## Choosing among crystals that contain tantalum by density

Which of 10 crystals that contain tantalum has a density of 6.079 g/cm³, to within 0.300 g/cm³? The density is calculated for one candidate at a time, with MACE-MPA-0 in MACE 0.3.16. For every candidate, the mean atomic mass is already known and is given in the following table.

```
candidate            mean atomic mass (u)
TiTaNbNi9 (P4mm)                       71
Ta3Nb2N5 (Cm)                          80
TaSiC2 (Pm)                            58
Ta4CN3 (Cmmm)                          97
ZrTa2Mo3C6 (P2/m)                      68
Ta3W2C5 (R-3m)                         97
BaSrScTaO6 (P4/nmm)                    55
Li5TaO5 (C2/m)                         27
Ta2NbWC4 (P-6m2)                       86
TaNb3Ga4O16 (C2)                       41
```

Previous work on crystals that contain tantalum shows that a higher mean atomic mass mostly comes with a higher density, which gives us a sensible order in which to try the candidates.

The first candidate is Ta3W2C5, whose density comes out at 14.804 g/cm³.

To bring the value down, we pick a crystal with a lower mean atomic mass: TaNb3Ga4O16, at 41 u. This gives 6.208 g/cm³.

That is within the tolerance, so the search ends here after two runs.